## Finding the pressure that gives HfTiMo2O8 (P2/m) a set volume per atom

The volume per atom of HfTiMo2O8 (P2/m) depends on the pressure. We look for the setting that gives 11.476 Å³, within 0.020 Å³. Each run uses r2SCAN in the unnamed code. We restrict the search to the settings we can compute, which are 0, 2.5, 5 and 7.5 GPa.

The search starts at 7.5 GPa, with a result of 11.132 Å³. Physics points the way here: pressure lowers the volume per atom. With the value too low, we pick 5 GPa. The result is 11.238 Å³. We draw a straight line through the last two results. It hits the target near -0.6 GPa. We run at 0 GPa, the closest setting, and get 11.469 Å³. This lies within the tolerance of the target, so the search ends.

Read the table from top to bottom to follow the runs as they happened.

```
pressure (GPa)  volume per atom (Å³)
7.5                           11.132
5                             11.238
0                             11.469
```